For SrSe (rock salt), we look for the strain along [001] under uniaxial stress at which the transverse strain equals −0.14 % within 0.03 %. Each run uses PBEsol in VASP 6.6.1. We can run the calculation only at -2.4, -1.2, +1.2 and +2.4 %.

A first calculation at −2.4 % returns 0.30 %.

So far the value is too high. Given that a crystal that is stretched in one direction usually shrinks across it, the search turns to −1.2 %, where the calculation yields 0.15 %.

A linear estimate from the last two runs places the target near +1.1 %. We run at +1.2 %, the closest available setting, and obtain −0.14 %.

The result is close enough to the target of −0.14 %, so no further run is needed.